### Picking one of the crystals of space group I-4m2 that contain germanium by its elastic constant C33

We have 10 crystals of space group I-4m2 that contain germanium to choose from. We want one with an elastic constant C33 of 144.35 GPa, give or take 10.00 GPa. Each candidate is calculated in turn with PBEsol in VASP 6.6.1.

We already know the formation energy of each candidate from earlier calculations:

```
candidate	formation energy (eV/atom)
Si5Ge	0.01
ZrGeO4	-2.55
Ge5Sn	0.03
SiGeSn2O8	-1.91
SiGe5	0.01
Hf2SiGeO8	-3.01
HfGeO4	-2.62
YTaSiGeO8	-2.77
YTaGe2O8	-2.49
CaCoNiGe2	-0.54
```

Among crystals of space group I-4m2 that contain germanium, a higher formation energy mostly goes with a lower elastic constant C33, according to earlier results. That helps us pick the next candidate.

We start with ZrGeO4. The result is 259.38 GPa. We are above the target. So we look for a higher formation energy. SiGeSn2O8, at −1.91 eV/atom, gives 424.69 GPa. The rule of thumb fails for SiGeSn2O8. Its result is further from the target. Other things matter besides the formation energy. We go on. We are above the target. So we look for a higher formation energy. Ge5Sn, at 0.03 eV/atom, gives 100.25 GPa. We are below the target. So we look for a lower formation energy. Si5Ge, at 0.01 eV/atom, gives 150.11 GPa. That is close enough to 144.35 GPa. This crystal is the one we wanted.